**Searching crystals of space group Pmm2 that contain sulfur for a given maximum zone-centre phonon frequency without LO shift**

This section searches 9 crystals of space group Pmm2 that contain sulfur for a maximum zone-centre phonon frequency without LO shift of 431.9 cm⁻¹, with a tolerance of 0.7 cm⁻¹. The calculations use GFN1-xTB in tblite 0.8.0 and proceed candidate by candidate. The table below lists the volume per atom of each candidate, as known from earlier calculations.

```
candidate	volume per atom (Å³)
TaW2MoS8	16.977
VW3S8	16.519
VW2MoS8	16.683
TiW2MoS8	17.121
TaW3S8	16.842
W2SeS3	17.457
VWMo2S8	16.788
ZrTaW2S8	17.826
NbW2MoS8	16.990
```

Among crystals of space group Pmm2 that contain sulfur, a larger volume per atom has in earlier results mostly gone together with a lower maximum zone-centre phonon frequency without LO shift. The search draws on this tendency.

We begin with TiW2MoS8, which gives 429.9 cm⁻¹. This is too low, so a crystal with a smaller volume per atom comes next. It is TaW2MoS8, with a volume per atom of 16.977 Å³, and it gives 431.7 cm⁻¹. The tolerance is satisfied. The search ends with this crystal.